For Ga4SeS3 (P3m1), the question is which biaxial strain in the (0001) plane gives a band gap of 1.549 eV within 0.030 eV. It is answered with PBE+D3(BJ) calculations, run in VASP. Runs are possible at -1.6, -0.8, 0, +0.8 and +1.6 %, and not at any setting in between.

Starting at +1.6 %, the calculation gives 1.040 eV.

The first run used a setting at one end of the available range, and its result was too low. Only settings on one side of it remain, so the next run uses 0 %, which gives 1.395 eV.

A linear estimate from the last two results places the target near -0.69 %, so the next run is at -0.8 %, the closest setting. It gives 1.500 eV.

That step was in the right direction but too small, and the next run is at -1.6 %. It yields 1.567 eV.

This is within the tolerance of the target, so the search ends after four runs.